## Matching a wanted maximum gap near the Fermi level within point defects in crystals that contain silicon

The 12 point defects in crystals that contain silicon are searched for a maximum gap near the Fermi level of 1.899 eV, within 0.070 eV, by calculating one candidate at a time with PBEsol in GPAW. The table lists the distance to the site's neighbours of each candidate, as obtained in earlier calculations.

```
candidate,crystal structure,defect,mean distance to neighbours (Å)
SiGe5Sn3C9,P31m,"Sb-doped, cell of 36 atoms",2.1086
SiGeSn2C4,P-4m2,"Ga-doped, cell of 32 atoms",2.0684
SiGe3,R3m,"P-doped, cell of 28 atoms",2.4306
Si5Ge2SnC4,R3,"Sb-doped, cell of 24 atoms",2.4891
TiSiC2,P3m1,"N-doped, cell of 48 atoms",1.9532
SrSi6N8,Imm2,12.5% C,1.7926
SiGe,Imm2,"S-doped, cell of 30 atoms",2.4870
Si4SnC5,P3m1,"Sc-doped, cell of 40 atoms",2.1144
Mg2SiSnN4,I-4,"In-doped, cell of 32 atoms",2.1062
Si3Ge3N8,P-6,"Sb-doped, cell of 28 atoms",2.0447
Si5SnC6,Cm,16.7% B,2.0455
TiSi2O6,C222,"Hf-doped, cell of 36 atoms",1.9370
```

Among point defects in crystals that contain silicon, those with a larger distance to the site's neighbours have mostly had a smaller maximum gap near the Fermi level in earlier results, and the choice of candidates follows this. First candidate: Hf-doped TiSi2O6, giving 4.231 eV. This is too high, so a crystal with a larger distance to the site's neighbours comes next: P-doped SiGe3, with 2.4306 Å. It gives 0.265 eV. To bring the value up, Sb-doped SiGe5Sn3C9 with a smaller distance to the site's neighbours (2.1086 Å) is calculated next: 0.717 eV. This is too low, so a crystal with a smaller distance to the site's neighbours comes next: Sb-doped Si3Ge3N8, with 2.0447 Å. It gives 1.846 eV. The result is within the tolerance, and this crystal is the one sought.